# Setting the Debye temperature of TiPtGe (half-Heusler) by variation of pressure

Target: Debye temperature of TiPtGe (half-Heusler) equal to 337.28 K, within 0.60 K. The pressure needed is found from PBEsol calculations in VASP 6.6.1. The available settings are limited to 0, 3, 6 and 12 GPa.

Starting at 0 GPa, a value of 325.21 K is found. Since the first run, at the outermost setting, came out too low, the search is confined to the settings on one side of it. The next run, at 3 GPa, gave 328.93 K.

By a straight line through the two latest results, the target lies at about 9.7 GPa. The run at 12 GPa, nearest to it, gives 337.35 K. This is within the tolerance, and the search ends.